At which biaxial strain in the (001) plane does the volume per atom of NbCoRhRu (Pmmm) come to 13.608 Å³, within 0.030 Å³? Calculations with PBEsol, run in VASP 6.6.1, are used to find out. Runs can be carried out at 0, +1.5, +3 and +4.5 %, and nowhere in between.

The initial calculation, at 0 %, returns 13.383 Å³. At this stage the result is too low. It is known that stretching a crystal usually gives it more volume, so the search moved to +3 %, which gave 13.800 Å³.

On a linear estimate from the two latest runs, the target lies near +1.6 %. The nearest setting is +1.5 %, giving 13.589 Å³. That is close enough to the target of 13.608 Å³, and the search stops after three runs.